**Which share of Ge replaced by Sn gives SiGeP2 (single layer) the wanted lattice parameter a**

At what share of Ge replaced by Sn does the lattice parameter a of SiGeP2 (single layer) come to 3.664 Å within 0.007 Å? I determined this with PET-MAD-S 1.6+D3(BJ) calculations in UPET. The available runs cover 0, 33.3, 66.7, 83.3 and 100 % and nothing in between.

My first calculation is at 100 %. It gives 3.682 Å. My first run used a setting at one end of the available range, and the value came out too high. That left only the settings on one side. I ran 66.7 % next, and it gave 3.635 Å. A straight line through the last two runs reaches the target at about 87 %. The nearest setting available is 83.3 %, which gives 3.661 Å. That is close enough, so no further runs were needed.